For GaIn3P4 (Pm), the question was which share of In replaced by Al would bring the band gap to 1.0 eV, within 0.1 eV. Runs with SCAN in VASP were made to settle it. Runs could be carried out only at 0, 33.3, 66.7 and 100 %, so the search was restricted to these settings.

We began at 100 % and obtained 1.9 eV.
With the first run at the end of the available range and its result too high, every remaining candidate lay on one side. We took 33.3 % next and obtained 1.5 eV.
The last step went the right way but not far enough, so the next run was made further on, at 0 %. It gave 1.0 eV.
This fell within the tolerance, so the search was complete after three runs.